### Finding the pressure at which TaCoRhRu (Pmmm) reaches a target lattice parameter a

This section determines which pressure brings the lattice parameter a of TaCoRhRu (Pmmm) to 3.7571 Å within 0.0010 Å, using PBE in SIESTA. Calculations are available only at 0, 2.5, 5 and 7.5 GPa.

The first run, at 0 GPa, gives 3.7731 Å. It is known that pressure usually shortens the lattice parameters. Given a result that is too high, the search continued with 2.5 GPa, which gave 3.7651 Å. From a linear estimate through the last two points, the target lies at about 5.0 GPa. The next run therefore uses 5 GPa and gives 3.7564 Å. This meets the target 3.7571 Å within the tolerance, and no further run is needed.